# Which of the crystals of space group Pm-3m meets a set minimum optical phonon frequency

This search looked for a minimum optical phonon frequency of 80.87 cm⁻¹, within 4.00 cm⁻¹, among 12 crystals of space group Pm-3m. The minimum optical phonon frequency was computed candidate by candidate with r2SCAN in VASP 6.6.1. Earlier calculations had already given the bulk modulus for every candidate. These values are shown in the table.

| candidate | bulk modulus (GPa) |
|---|---|
| Sr3SbN | 50.2 |
| Lu3TlC | 94.8 |
| HfV3C4 | 287.5 |
| YB6 | 179.6 |
| ZrV3C4 | 277.8 |
| SrB6 | 153.0 |
| Sc3InO | 105.6 |
| CaB6 | 154.1 |
| Ca3SiO | 66.2 |
| BaB6 | 149.6 |
| Ca3SnO | 60.5 |
| Sc3AlO | 109.1 |

The search drew on earlier results for crystals of space group Pm-3m, in which a higher bulk modulus mostly coincided with a higher minimum optical phonon frequency.

1. The first candidate was ZrV3C4, with a calculated minimum optical phonon frequency of 165.24 cm⁻¹.
2. Too high. A lower bulk modulus was sought, and BaB6, at 149.6 GPa, gave 191.03 cm⁻¹.
3. The rule of thumb failed for BaB6, whose result lay further from the target. The bulk modulus was therefore not the whole story, and the search proceeded. Since the value exceeded the target, Ca3SnO was chosen for its lower bulk modulus of 60.5 GPa. Its result was 102.30 cm⁻¹.
4. Above target, so the search moved to a lower bulk modulus: Sr3SbN (50.2 GPa) gave 78.38 cm⁻¹.

This was the crystal sought, and the search for 80.87 cm⁻¹ ended after four runs.